This section finds the biaxial strain in the (001) plane at which Si2GeSn (P-4m2) has a mean nearest-neighbour distance of 2.495 Å, within 0.001 Å. The runs use PBE in GPAW 26.7.0. The available runs are limited to -1.5, -1, -0.5 and 0 %.

The search starts at -1 %. This gives 2.489 Å.

The result so far is too low. Since stretching a crystal usually moves its atoms apart, the next setting is -0.5 %. It gives 2.495 Å.

This lies close enough to the target of 2.495 Å. The search stops after two runs.